It is to be found which of 15 crystals that contain indium reaches a formation energy of −0.8541 eV/atom to within 0.0900 eV/atom. For this, MACE-MPA-0+D3(BJ) calculations in MACE are run on one candidate at a time.

Known values of the mean atomic mass are available for every candidate, as listed here.

```
candidate	structure	mean atomic mass (u)
In2Si2O7	C2/m	36
InS	Pnnm	73
In8SiGeO16	P-1	49
Ba3In2O6	I4/mmm	67
InP	zinc blende	73
GaIn3S4	P3m1	68
In5As3P2	R3m	86
YScIn2N4	C2/m	52
AlInS3	R32	48
Sc2AlIn2N5	C2/m	42
In8SeS7	R3m	76
GaIn3As4	P-43m	89
InAuI4	C2/m	137
AlIn3Sb4	P3m1	107
NbInC2	P6_3mc	58
```

Among crystals that contain indium, a higher mean atomic mass has mostly been found together with a higher formation energy in earlier results. The choice of the next candidate is guided by this. A first calculation was made for In8SiGeO16, giving −1.8044 eV/atom. To bring the result up, a candidate with a higher mean atomic mass is needed. The next calculation is for In8SeS7, with a mean atomic mass of 76 u, and gives −0.5967 eV/atom. According to a straight line through the last two results, a mean atomic mass of about 70 u is needed. The nearest remaining candidate, GaIn3S4 (68 u), gave −0.6252 eV/atom. Since the result was too high, NbInC2 was chosen next for its lower mean atomic mass of 58 u. A value of 0.5913 eV/atom was obtained. Contrary to the rule of thumb, NbInC2 gave a value further from the target, which shows that the mean atomic mass does not decide the matter alone. The search was then continued. Since the result was too high, YScIn2N4 was chosen next for its lower mean atomic mass of 52 u. A value of −0.9075 eV/atom was obtained. This crystal is therefore taken to be the one sought, and the search is concluded after five runs.